Which crystal has a formation energy of -3.4416 eV/atom, within 0.1000 eV/atom? There are 10 crystals of three elements to choose from. We calculate the formation energy for one at a time, with MACE-MPA-0 in MACE 0.3.16.

The table lists the volume per atom for each candidate. These values come from earlier calculations.

| candidate | structure | volume per atom (Å³) |
|---|---|---|
| PdPtGe2 | Pmn2_1 | 16.6 |
| Al5CoPt | Cm | 14.5 |
| Zr3NiSi4 | Pm | 16.4 |
| BaPdO3 | P6_3/mmc | 15.4 |
| AlSb3P4 | Pmm2 | 22.8 |
| TiAl3N4 | Pm | 11.0 |
| Zr3GeO8 | C2/m | 12.4 |
| Ga2InP3 | C222_1 | 22.8 |
| Y5Al3O12 | P-1 | 11.6 |
| CuAuSn | I4/mmm | 18.9 |

Among crystals of three elements, a larger volume per atom mostly goes with a higher formation energy. This is known from earlier results, and it guides our choice.

1. We start with AlSb3P4. The result is 0.0105 eV/atom.
2. The value exceeds the target. Next is Y5Al3O12, with a smaller volume per atom, namely 11.6 Å³. The calculation gives -3.4412 eV/atom.

This crystal meets the target of -3.4416 eV/atom. We stop after two runs.